Selecting from films that contain strontium a crystal with a wanted ionisation energy

Among 10 films that contain strontium, we seek an ionisation energy of 5.9 eV, within 0.2 eV. Each trial is one r2SCAN+rVV10 calculation in the unnamed plane-wave code.

From earlier calculations, the candidates have the following values of band gap.

```
candidate,crystal structure,film,band gap (eV)
Sr2FeO3(010),Immm,7.6 Å,0.45
Sr2Ca2BiSbO(100),I4mm,4.8 Å,0.68
SrW2O6(010),C2/m,17.6 Å,1.64
Sr3SiO(100),Pnma,10.6 Å,0.20
SrAlGaSe4(101),P4/nbm,12.0 Å,2.31
SrNiO3(10-10),P6_3mc,13.9 Å,1.60
SrTa2O6(10-11),P-31m,10.4 Å,4.83
SrCaCu2P2(11-20),P-3m1,4.0 Å,1.01
SrGeF6(001),Fm-3m,12.6 Å,6.83
BaSrCa2Sb2O(100),I4mm,4.8 Å,0.88
```

Earlier results for films that contain strontium show band gap and ionisation energy mostly rising together: a larger band gap, a higher ionisation energy. The next candidate is chosen accordingly.

We start with BaSrCa2Sb2O(100): 2.4 eV. This is too low, so a crystal with a larger band gap comes next: SrAlGaSe4(101), with a band gap of 2.31 eV. It gives 6.0 eV. Its value matches 5.9 eV within the tolerance, so this is the crystal looked for.